## Locating the strain along [110] under uniaxial stress at which CaBr2 (rutile) attains a required volume per atom

At which strain along [110] under uniaxial stress does the volume per atom of CaBr2 (rutile) come to 32.79 Å³ within 0.04 Å³? This was determined from a series of PBEsol calculations performed with VASP. Runs are available at -2, -1, 0, +1 and +2 % and at no other settings.

The first run, at -1 %, gives 32.59 Å³.

Because stretching a crystal usually gives it more volume, a result that is too low points towards +1 %. The calculation at that setting gives 32.98 Å³.

A straight line through the last two runs reaches the target at about 0.0 %. The nearest available setting is 0 %, which gives 32.78 Å³.

With the target of 32.79 Å³ now matched within the tolerance, the search ends after three runs.